For B6AsN5 (Cm), which pressure brings the lattice parameter c to 6.4870 Å, give or take 0.0050 Å? We find out by running PBEsol in VASP. Calculations can be done at 0, 4, 8 and 12 GPa and at no other settings.

A first run at 0 GPa comes out at 6.5180 Å.

The current value is too high. From physics, pressure usually shortens the lattice parameters, so the search moves on to 4 GPa. The result is 6.4879 Å.

That is within the tolerance, so the search ends here after two runs.